# A search over the share of Al replaced by Si for a chosen mean nearest-neighbour distance of AlRu (CsCl type)

Using PBEsol in Quantum ESPRESSO, we seek the share of Al replaced by Si for which the mean nearest-neighbour distance of AlRu (CsCl type) comes to 2.576 Å, allowing a tolerance of 0.003 Å. Because the runs could be performed only at 0, 25, 50, 75 and 100 %, the search for the wanted value is restricted to these settings.

The first run, at 75 %, gives 2.525 Å. Since the value is too low and one point gives no direction, we try 25 % next, which yields 2.556 Å. The previous step moved toward the target without reaching it, so we continue to 0 %, which yields 2.577 Å. This meets the target of 2.576 Å within the tolerance, and the search stops.